Finding a wanted volume per atom among crystals that contain cadmium

Here we go through 10 crystals that contain cadmium, calculating the volume per atom of one at a time with PBE in GPAW, until one reaches 10.808 Å³ within 0.900 Å³.

Each candidate's mean atomic mass is available in advance, as listed below.

| candidate | mean atomic mass (u) |
|---|---|
| Cd3HgTe4 (Pm) | 131.03 |
| MgZn2CdO4 (P3m1) | 41.43 |
| ZnCdH4 (Cmmm) | 30.30 |
| LiCdPd2 (Heusler) | 83.05 |
| Cd2BiCl (P-6m2) | 117.31 |
| ZnCd2Se3 (I-4m2) | 87.85 |
| CdSn3O4 (P4/mmm) | 66.57 |
| Cd2HgTe3 (I-4m2) | 134.70 |
| Zn2Cd2GeSnO8 (Pmm2) | 48.21 |
| Zn6BeCdS8 (P-42m) | 48.14 |

Earlier results for crystals that contain cadmium show that those with a higher mean atomic mass mostly have a larger volume per atom. This guides the choice of candidates.

The first candidate is Cd3HgTe4, and its volume per atom comes out as 36.110 Å³. Since the value is too high, we move to ZnCdH4, which has a lower mean atomic mass (30.30 u). The result is 10.245 Å³. The search ends here, since this crystal is the one sought.